In this exercise we ask at which biaxial strain in the (010) plane the mean nearest-neighbour distance of Al2GaInO6 (Cm) reaches 1.8752 Å, within 0.0010 Å. We answer the question with MACE-MPA-0 calculations in MACE. The set of possible settings is fixed: runs can be made at -1.5, -0.75, 0, +0.75 and +1.5 %, but not at any other value.

We begin with a run at -1.5 %, which gives 1.8524 Å. Since the value is too low and stretching a crystal usually moves its atoms apart, there is no need to test settings on the other side. The next run, at 0 %, produces 1.8643 Å. A linear estimate from the last two runs puts the target at roughly +1.37 %. The nearest setting available is +1.5 %, which gives 1.8757 Å. That is close enough to the target of 1.8752 Å, and the search stops after three runs.